### Searching crystals that contain lithium for a chosen elastic constant C33

This part looks for a crystal among 13 crystals that contain lithium whose elastic constant C33 is 112.0 GPa, with a tolerance of 10.0 GPa. Candidates are calculated one after the other with SevenNet-0+D3(BJ), using SevenNet 0.13.0.

For each candidate, the volume per atom has been calculated before, and the values are given in the table below.

| candidate | volume per atom (Å³) |
|---|---|
| LiTaO2 (P6_3/mmc) | 9.45 |
| NaLiTa2O6 (R3) | 11.37 |
| BaLiGaF6 (P-31c) | 14.92 |
| LiSn2BiO6 (P4/mmm) | 13.24 |
| Li2GePbTe4 (I-4) | 32.76 |
| LiTi2BiO6 (P4/mmm) | 11.54 |
| Li8GeO6 (R-3) | 7.94 |
| KLiTaNbS6 (R3) | 21.54 |
| LiNbO3 (R3c) | 10.76 |
| LiTa2AuO6 (R3) | 11.70 |
| Li3PSe4 (I-42m) | 22.06 |
| KLiTa2O6 (R3) | 12.33 |
| LiInO2 (P4_12_12) | 13.54 |

For crystals that contain lithium, previous calculations suggest that a larger volume per atom usually goes together with a smaller value of the elastic constant C33. The search made use of this trend.

Starting with Li2GePbTe4, the elastic constant C33 comes out as 35.4 GPa.

This is too low, so the next candidate has a smaller volume per atom: Li3PSe4, with 22.06 Å³. It gives 25.8 GPa.

The result for Li3PSe4 does not follow the rule of thumb and lies further from the target. This means that other things besides the volume per atom play a part, and the search goes on. Since the result is below the target, a crystal with a smaller volume per atom is chosen next. This is BaLiGaF6, whose volume per atom is 14.92 Å³, and it gives 79.4 GPa.

A straight line through the two latest results points to a volume per atom near 10.58 Å³. The remaining candidate closest to this is LiNbO3 (10.76 Å³). The calculation yields 193.4 GPa.

The last two results give a straight line. The target lies at a volume per atom of about 13.73 Å³. Of the candidates left, LiInO2 is closest (13.54 Å³). It gives 110.9 GPa.

This is within the tolerance of the target, so this crystal is the one that was looked for.